For Li3NbS4 (P-43m), we are looking for the share of S replaced by Te that gives a formation energy of -0.603 eV/atom within 0.030 eV/atom. Each run is a PBEsol calculation in VASP. For now, the set of settings we can run is limited to 0, 25, 50, 75 and 100 %.

We started at 0 % and got -1.126 eV/atom. A value that is too low from the very end of the range narrows things down to one side. Our next run therefore used 50 %, and it returned -0.872 eV/atom. Since the last step was in the right direction but too short, we pushed on to 100 %, which gives -0.600 eV/atom. This is close enough to the target of -0.603 eV/atom, and we stop after three runs. By interpolation between the runs, exactly -0.603 eV/atom lies at about 99.4 %.